This section looks for the biaxial strain in its plane that brings the film height of NbMoS4 (single layer) to 3.124 Å within 0.005 Å. Each run is an LDA calculation in GPAW 26.7.0. Calculations are limited to this set: -2, -1, 0, +1 and +2 %.

At 0 %, our first calculation gives 3.099 Å. That is too low. One run does not tell us which way to go, so we make a second run at +2 %, which gives 3.053 Å. A straight line through the last two runs reaches the target at about −1.1 %. The nearest setting available is −1 %, which gives 3.123 Å. This value is close enough to the target, and we stop after three runs.